The in-plane stress of CsCl (CsCl type) should come to −0.345 GPa, within 0.060 GPa. I searched for the biaxial strain in the (001) plane that does this, using AM05 in SIESTA 5.4.2. We can only run it at -1.5, -0.75, +0.75 and +1.5 %.

I began with a run at +0.75 %. It came out at 0.312 GPa.

So far the value is too high. Since more stretching needs more tensile stress, the next setting should be −1.5 %. It gives −0.636 GPa.

From the last two runs, a linear estimate gives roughly −0.81 %. So I ran −0.75 %, the nearest setting. That gave −0.306 GPa.

This lies within the tolerance of the target. The search took three runs.